At which biaxial strain in the (110) plane does the volume per atom of TiC (rock salt) reach 9.708 Å³, within 0.010 Å³? Calculations with GFN1-xTB in tblite answer this. Calculations can be done at -0.8, 0, +0.8 and +1.6 % and at no other setting.

At 0 %, the first run gives 9.799 Å³. It is known that stretching a crystal usually gives it more volume. With the current value too high, the search continues at -0.8 %, which yields 9.705 Å³. This is within the tolerance, and the search ends.